**Finding the biaxial strain in the (0001) plane that gives MgZn4Cd3O8 (P3m1) a specified density**

At which biaxial strain in the (0001) plane does the density of MgZn4Cd3O8 (P3m1) come to 5.542 g/cm³, within 0.010 g/cm³? Calculations with MACE-MPA-0, carried out in MACE, are used to answer this. Only the settings -2, -1, 0, +1 and +2 % are available for the runs.

The first run, at -2 %, gives 5.697 g/cm³. With the value too high, the choice of the next setting follows from physics: stretching a crystal usually lowers its density. The run at 0 % gives 5.571 g/cm³. The result moved toward the target without reaching it, so +1 %, further on, is tried next. The result is 5.515 g/cm³. Since 0 % and +1 % are adjacent settings whose results enclose the target of 5.542 g/cm³, and neither lies within the tolerance, no suitable setting exists. The best available is +1 %, giving 5.515 g/cm³. A linear estimate between the two results puts the target at about +0.5 %.